Looking for the biaxial strain in the (0001) plane that puts the strain normal to the plane of GaInAsP (P3m1) at -0.941 % to within 0.100 %, using LDA calculations in GPAW 26.7.0. The available settings are limited to -2.4, -1.2, +1.2 and +2.4 %, and the answer must be sought among these.

We started at +2.4 % and got -1.145 %. The value so far is too low. Since a crystal that is stretched in a plane usually gets thinner across it, the next run uses -1.2 %, which gives 0.609 %. The target lies between the results at -1.2 % and +2.4 %, so next we tried +1.2 %, in between. It gives -0.586 %. No setting hits the target. +1.2 % and +2.4 % are neighbours and their results bracket -0.941 %, yet both miss the tolerance. Best of the two is +2.4 % with -1.145 %. Interpolating linearly, the target would be reached at about +2.0 %.